The search covers 8 crystals that contain indium, with the goal of a longitudinal speed of sound of 3.7 km/s within 0.1 km/s. One candidate at a time is calculated with PET-MAD-S 1.6, run in UPET. The following table lists the candidates together with their known mean atomic mass.

```json
[
  {"candidate": "Al5In3Sb8 (P3m1)", "mean atomic mass (u)": 90.84},
  {"candidate": "AlGaIn2S6 (R3)", "mean atomic mass (u)": 51.87},
  {"candidate": "InCuAg2 (Pmm2)", "mean atomic mass (u)": 98.53},
  {"candidate": "In4AsPN2 (P-42m)", "mean atomic mass (u)": 74.15},
  {"candidate": "AlIn2F9 (P-3m1)", "mean atomic mass (u)": 35.63},
  {"candidate": "In5AgAu4 (Pm)", "mean atomic mass (u)": 146.98},
  {"candidate": "YSc2In2N5 (Imm2)", "mean atomic mass (u)": 47.85},
  {"candidate": "In2CuAg (Pmm2)", "mean atomic mass (u)": 100.26}
]
```

The search is guided by a trend seen in earlier results for crystals that contain indium, where a higher mean atomic mass mostly comes with a lower longitudinal speed of sound. Starting with AlIn2F9, we obtain 6.6 km/s. Since the last result is too high, In2CuAg is chosen next for its higher mean atomic mass of 100.26 u. The calculation gives 3.3 km/s. Joining the last two results with a straight line points to a mean atomic mass of about 92.43 u. Among those still untried, Al5In3Sb8 (90.84 u) is nearest, and its result is 4.1 km/s. A straight line through the last two results puts the target at a mean atomic mass of about 95.55 u. Of the crystals left, InCuAg2 comes nearest (98.53 u), and it gives 3.7 km/s. This crystal is therefore the one that was looked for, and the search ends here.